We search 12 crystals that contain molybdenum for a density of states near the Fermi level of 0.675 states/eV per atom, within 0.020 states/eV per atom. One candidate is calculated at a time, with r2SCAN in Quantum ESPRESSO. The crystal structures were relaxed with PBEsol before these calculations.

Known mean atomic mass of each candidate:

| candidate | mean atomic mass (u) |
|---|---|
| MoSi2 (I4/mmm) | 51 |
| TaMo3 (P4/mmm) | 117 |
| MoN (NiAs type) | 55 |
| MoC (WC type) | 54 |
| TiMo2Si6 (C222) | 45 |
| CoW6Mo (P-6m2) | 157 |
| Cr3Mo (Cmmm) | 63 |
| HfMoN2 (P4/mmm) | 76 |
| RuWMoB2 (Cmmm) | 80 |
| NbMoN2 (P-6m2) | 54 |
| VMo2S4 (C2/m) | 53 |
| HfTiMoN3 (P3m1) | 61 |

Among crystals that contain molybdenum, a higher mean atomic mass mostly goes with a higher density of states near the Fermi level. Earlier results show this, and the search uses it.

First candidate: HfMoN2. Result: 0.584 states/eV per atom. This is too low. So a crystal with a higher mean atomic mass is next: RuWMoB2, with 80 u. It gives 0.673 states/eV per atom. The target is met by RuWMoB2, with 0.673 states/eV per atom, after two runs.